The aim was to find the biaxial strain in the (10-10) plane that brings the volume per atom of CaMg2Sb2 (P-3m1) to 27.341 Å³, within 0.070 Å³. The calculations used PBEsol in the unnamed code. The calculations are limited to -1.2, 0, +1.2 and +2.4 %.

The starting point was 0 %, which gave 27.760 Å³. So far the result is too high. It is known that stretching a crystal usually gives it more volume. The search therefore moves to −1.2 %. There the value is 27.309 Å³.

This meets the tolerance. In total, the search required two runs. An interpolation between the runs places the exact value of 27.341 Å³ at about −1.11 %.